Selecting among crystals that contain zirconium by minimum direct gap

Goal: a minimum direct gap of 4.287 eV, within 0.090 eV, among 12 crystals that contain zirconium. Candidates are run singly with RPBE in SIESTA 5.4.2. The mean nearest-neighbour distance of each candidate is known from earlier calculations and is listed below.

| candidate | structure | mean nearest-neighbour distance (Å) |
|---|---|---|
| ZrGeO3 | cubic perovskite | 2.2516 |
| ZrHfO4 | Cmmm | 2.1175 |
| BaSrZrHfO6 | P2/m | 2.2575 |
| ZrHfO4 | Pmc2_1 | 2.0101 |
| LiZrHfBiO6 | I-4 | 2.1802 |
| ZrSnPb2O6 | P4mm | 2.1787 |
| ZrO2 | P4_2/mnm | 2.1275 |
| ZrO2 | P4_2/nmc | 2.0865 |
| ZrO2 | I4_1/amd | 2.0981 |
| ZrSn3S8 | R-3m | 2.6220 |
| Ba2ZrTiO6 | Amm2 | 2.1834 |
| ZrSnO3 | cubic perovskite | 2.2741 |

In earlier results for crystals that contain zirconium, the mean nearest-neighbour distance and the minimum direct gap mostly move in opposite directions. A candidate with a larger mean nearest-neighbour distance is therefore expected to have a smaller minimum direct gap. Starting with Ba2ZrTiO6, the calculated minimum direct gap is 2.345 eV. To raise the value, ZrHfO4 (Pmc2_1) (mean nearest-neighbour distance 2.0101 Å, so smaller) is tried: 4.226 eV. The target is met within the tolerance, and this crystal ends the search.